**A search among crystals with the spinel structure for a chosen minimum direct gap**

I sought, among 16 crystals with the spinel structure, a crystal with a minimum direct gap of 1.401 eV within 0.100 eV. The minimum direct gap was computed with r2SCAN in VASP, one candidate at a time. I begin with the mean nearest-neighbour distance of the candidates, known from earlier calculations and given in the table below.

```
candidate  mean nearest-neighbour distance (Å)
Mg2ZrO4                                  2.012
MnRh2O4                                  2.046
In2CdS4                                  2.570
Ga2CdO4                                  2.033
Au2MoO4                                  1.990
MnAl2O4                                  1.935
CaCo2O4                                  1.971
MgIn2O4                                  2.073
In2CdSe4                                 2.690
Cd2SnO4                                  2.075
Li2MoO4                                  1.876
CdRh2O4                                  2.075
ZnIn2Se4                                 2.571
ZnRh2O4                                  2.011
CaCo2Se4                                 2.486
CaCo2S4                                  2.356
```

For crystals with the spinel structure, previous results indicate that the minimum direct gap is mostly smaller when the mean nearest-neighbour distance is larger. This tells me which candidate to take next. I began with ZnIn2Se4, for which the minimum direct gap comes out as 0.854 eV. Too low. The next choice is therefore CaCo2Se4, with a smaller mean nearest-neighbour distance of 2.486 Å. Its result is 1.066 eV. The straight line through the previous two points meets the target at a mean nearest-neighbour distance near 2.352 Å. I chose CaCo2S4, at 2.356 Å, as the nearest remaining candidate and found 1.318 eV. That matches the target of 1.401 eV, and the search among the crystals is complete.